Here it is shown how the biaxial strain in the (111) plane can be found at which the volume per atom of Nb3Sb (Pm-3n) equals 18.484 Å³ to within 0.040 Å³. Each run is a calculation with r2SCAN in VASP 6.6.1. Calculations can be run only at the following settings: -2, -1, 0, +1 and +2 %.

The search is started at 0 %, where 18.380 Å³ is obtained.
A value that is too low has been obtained. As stretching a crystal usually gives it more volume, the next run is made at +1 %. This run yields 18.573 Å³.
No available setting gives a result within the tolerance. The target, 18.484 Å³, falls between the results of 0 % and +1 %, which are adjacent settings. Of these, +1 % comes closest, with 18.573 Å³. If a straight line is drawn between the two results, it meets the target at roughly +0.5 %.